For Zr3Al3C5 (P6_3/mmc), we seek the biaxial strain in the (0001) plane at which the density equals 4.986 g/cm³ within 0.010 g/cm³, using r2SCAN calculations in VASP. For reference, the available settings are -1, 0, +1 and +2 %, and no others.

At 0 %, the first calculation yields 5.135 g/cm³. The current value is too high. From physics, stretching a crystal usually lowers its density, so the search steps to +1 %. This gives 5.059 g/cm³. The last two points define a straight line that meets the target at about +2.0 %. At +2 %, the closest available setting, the value is 4.984 g/cm³. That is close enough to the target of 4.986 g/cm³, and the search stops here.